# Tuning the density of states near the Fermi level of Ge3C (P-4m2) by thickness of a film with (100) faces

Using SIESTA and PBEsol, a series of runs was performed on Ge3C (P-4m2) to locate the thickness of a film with (100) faces at which its density of states near the Fermi level equals 0.154 states/eV per atom within 0.009 states/eV per atom. Calculations are available only at 5.4, 9.1, 12.7 and 16.3 Å.

A first calculation at 5.4 Å gives a value of 0.301 states/eV per atom. With the first run at the outermost setting and its value too high, only settings on the opposite side are left to consider. The next run, at 9.1 Å, gives 0.225 states/eV per atom.

The previous step approached the target without reaching it. A run further along, at 16.3 Å, gives 0.122 states/eV per atom. Since the target falls between the values found at 9.1 Å and 16.3 Å, 12.7 Å is chosen next. The result is 0.154 states/eV per atom. With 0.154 states/eV per atom at 12.7 Å, the target of 0.154 states/eV per atom is met after four runs.